# Matching a target volume per atom within a set of crystals of space group P-6m2 that contain oxygen

Among 10 crystals of space group P-6m2 that contain oxygen, one with a volume per atom of 22.8 Å³, within 0.4 Å³, is to be found. Candidates are calculated one at a time with PBE in VASP 6.6.1.

Listed below is the mean atomic mass of each candidate, known beforehand.

| candidate | mean atomic mass (u) |
|---|---|
| SrAlO | 43.5 |
| Al2PO | 25.2 |
| Zn2PtO3 | 62.3 |
| Mg5O | 22.9 |
| Zn2Ga2O3 | 45.5 |
| CdO5 | 32.1 |
| Sc2GaBiO2 | 66.8 |
| Lu3Sc2O | 105.1 |
| Mg2O5 | 18.4 |
| Mg3Te2O | 57.4 |

Among crystals of space group P-6m2 that contain oxygen, a higher mean atomic mass has mostly gone with a larger volume per atom in earlier results. The choice is guided by this.

First candidate: SrAlO. Result: 20.2 Å³.

The result is too low, so a crystal with a higher mean atomic mass is taken next: Mg3Te2O, with 57.4 u. It gives 22.8 Å³.

The crystal sought has been found.